Finding the biaxial strain in the (010) plane that gives Hf2Ti5IrSi8 (Pm) a wanted mean nearest-neighbour distance

Here we search for the biaxial strain in the (010) plane that gives Hf2Ti5IrSi8 (Pm) a mean nearest-neighbour distance of 2.5139 Å, within 0.0008 Å, using r2SCAN in VASP. Only the settings 0, +1.2, +2.4 and +3.6 % are available for runs.

At 0 %, the first result is 2.4972 Å. Because stretching a crystal usually moves its atoms apart, a value that is too low points to +2.4 %. That run gives 2.5092 Å. A linear estimate from the last two runs points to about +3.3 %, so we run at +3.6 %, the closest setting, and get 2.5137 Å. This meets the target within the tolerance, and the search ends.

For reference, the table gives every run in the order in which it was done.

\begin{tabular}{lr}
\hline
strain (\%) & mean nearest-neighbour distance (Å) \\
\hline
0 & 2.4972 \\
2.4 & 2.5092 \\
3.6 & 2.5137 \\
\hline
\end{tabular}